A search is made among 12 crystals of space group P6_3/mmc that contain germanium for a formation energy of 0.143 eV/atom, within 0.030 eV/atom. One candidate at a time is calculated, with LDA in the unnamed code.

Listed below is the mean atomic mass of each candidate, known beforehand.

```
candidate  mean atomic mass (u)
Mn3Ge                     59.36
GeO2                      34.88
Cr3Ge                     57.15
Os3Ge                    160.83
Mo3Ge                     90.12
MnNiGe                    62.09
Ru3Ge                     93.96
BaGe                     104.98
MnCoGe                    62.17
MnPtGe                   107.55
MnRuGe                    76.21
BaGe3                     88.81
```

Earlier results for crystals of space group P6_3/mmc that contain germanium show that those with a higher mean atomic mass mostly have a higher formation energy. This was used to guide the choice.

A first calculation, for Mn3Ge, gives -0.041 eV/atom. Since the last value falls short of the target, a candidate with a higher mean atomic mass is chosen. MnRuGe (76.21 u) gives -0.070 eV/atom. The result for MnRuGe moved away from the target, against the rule of thumb. So the mean atomic mass is not all that counts. The search continues. To bring the result up, BaGe3 is calculated next, with a higher mean atomic mass of 88.81 u. It gives -0.447 eV/atom. Contrary to the rule of thumb, the value for BaGe3 lies further from the target. Evidently more than the mean atomic mass matters. The search proceeds. To bring the result up, BaGe is calculated next, with a higher mean atomic mass of 104.98 u. It gives 0.232 eV/atom. To bring the result down, Ru3Ge is calculated next, with a lower mean atomic mass of 93.96 u. It gives 0.124 eV/atom. The target of 0.143 eV/atom is met by this crystal. The search is complete after five runs.